## Search over pressure for a chosen density in AlB3N4 (Imm2)

Runs with r2SCAN+rVV10 in the unnamed plane-wave code are used to locate the pressure at which the density of AlB3N4 (Imm2) equals 2.55 g/cm³, within 0.01 g/cm³. The calculations can be done at 0, 1, 2 and 4 GPa and at no other settings.

The first calculation, at 0 GPa, yields 2.43 g/cm³. So far the value is too low. The next run uses 1 GPa, chosen because pressure raises the density. It gives 2.49 g/cm³. Straight-line estimate: 2.0 GPa. Next run at the nearest available setting, 2 GPa. Result 2.55 g/cm³. That meets the target 2.55 g/cm³ within tolerance. Search stopped after three runs.